Exercise: at which biaxial strain in the (0001) plane does the density of Ba2TaBiO6 (R-3) reach 8.13 g/cm³, within 0.01 g/cm³? We answer this with PBEsol calculations in the unnamed code. Consider only -1.6, -0.8, 0, +0.8 and +1.6 %, since runs at any other setting are not possible here.

The run at -1.6 % returns 8.25 g/cm³. With the value too high, the next setting is chosen on the side indicated by the fact that stretching a crystal usually lowers its density. This is -0.8 %, and the result is 8.19 g/cm³. From the last two runs, a linear estimate gives 0.00 %. The run at the nearest setting, 0 %, yields 8.13 g/cm³. Since this agrees with the target 8.13 g/cm³ within the tolerance, the search stops here.